## WMoO6 (single layer): search over biaxial strain in its plane for a target band gap

I am searching for the biaxial strain in its plane that brings the band gap of WMoO6 (single layer) to 1.68 eV, within 0.02 eV. Each run is an LDA calculation in SIESTA 5.4.2. All geometries come from an earlier relaxation with PBEsol. The settings open to me are 0, +0.8, +1.6 and +2.4 %, and nothing else.

At 0 % the result is 1.32 eV. My starting point was already at the end of the range, and the result there was too low. That leaves only one direction to go, so the next run was +1.6 %, which gave 1.56 eV. By a straight line through the last two results, the target lies at about +2.40 %. I ran the nearest setting, +2.4 %, and got 1.67 eV. This is within tolerance, so the search ends after three runs.